# The minimum direct gap as a search criterion across crystals that contain antimony

We look among 9 crystals that contain antimony for one with a minimum direct gap of 0.24 eV, within 0.05 eV. The minimum direct gap is calculated for one candidate at a time, with optB86b-vdW in VASP. Structural relaxation was done separately, with PBEsol. The table lists the mean atomic mass of each candidate, which is already known.

```json
[
  {"candidate": "CoSb3", "structure": "Im-3", "mean atomic mass (u)": 106.1},
  {"candidate": "Al2Ga3Sb3As2", "structure": "Imm2", "mean atomic mass (u)": 77.8},
  {"candidate": "NaSbTe2", "structure": "P3m1", "mean atomic mass (u)": 100.0},
  {"candidate": "K2NbSbO6", "structure": "Pmm2", "mean atomic mass (u)": 38.9},
  {"candidate": "AlSb", "structure": "zinc blende", "mean atomic mass (u)": 74.4},
  {"candidate": "Ca4SbBr2N", "structure": "I-4m2", "mean atomic mass (u)": 57.0},
  {"candidate": "Al2InSb3", "structure": "P3m1", "mean atomic mass (u)": 89.0},
  {"candidate": "TaSbO5", "structure": "I4mm", "mean atomic mass (u)": 54.7},
  {"candidate": "InAlSb2", "structure": "P-4m2", "mean atomic mass (u)": 96.3}
]
```

In earlier results for crystals that contain antimony, a smaller minimum direct gap mostly comes with a higher mean atomic mass. Candidates are chosen with this in mind. For Al2InSb3, the first candidate, the minimum direct gap is 0.55 eV. This is too high, so a crystal with a higher mean atomic mass is next: NaSbTe2, with 100.0 u. It gives 0.44 eV. Since the value is too high, we try CoSb3. Its mean atomic mass of 106.1 u is higher. The result is 0.23 eV. This is the crystal sought. In total, three runs were made.